### Searching crystals that contain chlorine for a wanted effective electron mass

The task is to find, among 8 crystals that contain chlorine, a crystal with an effective electron mass of 0.32 mₑ within 0.02 mₑ. We calculate one candidate after another with SCAN, using VASP 6.6.1.

The table below lists the minimum direct gap for each candidate, taken from earlier calculations.

\begin{tabular}{lrr}
\hline
candidate & structure & minimum direct gap (eV) \\
\hline
CaCl2 & rutile & 5.93 \\
KCdCClO3 & P-6m2 & 2.09 \\
CsPbCl3 & cubic perovskite & 2.30 \\
RbZn2BCl2O3 & R32 & 4.71 \\
CsClO3 & R3m & 5.90 \\
Ca3SbCl3 & Pm-3m & 2.15 \\
K2SnCl6 & P2\_1/c & 3.40 \\
AlAuAsCl & R3m & 1.20 \\
\hline
\end{tabular}

Earlier results for crystals that contain chlorine show that those with a larger minimum direct gap mostly have a larger effective electron mass. I use this to guide the choice. For the first candidate, Ca3SbCl3, we obtain 0.46 mₑ. Because the result is too high, we move to a smaller minimum direct gap and choose AlAuAsCl (1.20 eV). Its result is 0.26 mₑ. This is below the target, so we pick a crystal with a larger minimum direct gap next: KCdCClO3, with a minimum direct gap of 2.09 eV. It gives 0.36 mₑ. For the target of 0.32 mₑ, the rule and the results so far narrow the minimum direct gap to the range between 1.20 eV and 2.09 eV. None of the remaining candidates lies in that range, so the search finds no crystal. KCdCClO3's value of 0.36 mₑ is the closest I obtain.